PBEsol calculations in the unnamed plane-wave code are used to find at which strain along [100] under uniaxial stress the volume per atom of ZrTi3Si4 (Pm) equals 14.98 Å³, within 0.01 Å³. Calculations can be carried out only at the following settings: -3.6, -2.4, -1.2 and 0 %.

The search starts at 0 %, which gives 15.25 Å³.

At this stage the value is too high. Given that stretching a crystal usually gives it more volume, −2.4 % is the setting to try next, and it gives 15.06 Å³.

The last two runs, joined by a straight line, put the target near −3.4 %. −3.6 % is the closest available setting and gives 14.98 Å³.

The search is complete, since this value is within the tolerance.